TiO2 (I4_1/amd): the volume per atom as a function of the pressure

The aim is to find the pressure at which TiO2 (I4_1/amd) has a volume per atom of 11.049 Å³, to within 0.020 Å³. Each run uses PBEsol in VASP. Calculations are available only at 0, 2.5, 5 and 7.5 GPa.

At 2.5 GPa, the starting point, the result is 11.193 Å³.
The current result is too high, and pressure lowers the volume per atom. This points to 5 GPa as the next setting. The run there gives 11.044 Å³.
At 5 GPa, with 11.044 Å³, the target of 11.049 Å³ is met after two runs.
For exactly 11.049 Å³, interpolation between the runs suggests a setting of about 4.92 GPa.